To settle which share of Nb replaced by V yields a lattice parameter a of 3.120 Å for TaNbC (P3m1), within 0.001 Å, a series of PET-OMat-S calculations was run in UPET. Because runs can only be performed at 0, 11.11, 16.67 and 25 %, the question comes down to choosing among these settings.

The first run, at 25 %, gives 3.105 Å. Since the opening run was already at an extreme setting and fell short, the search could only move in one direction from there. It turned next to 16.67 %, which yields 3.114 Å. A straight line through the last two runs reaches the target at about 11.1 %. The nearest available setting is 11.11 %, which gives 3.119 Å. That is within the tolerance, so the search ends there, after three runs.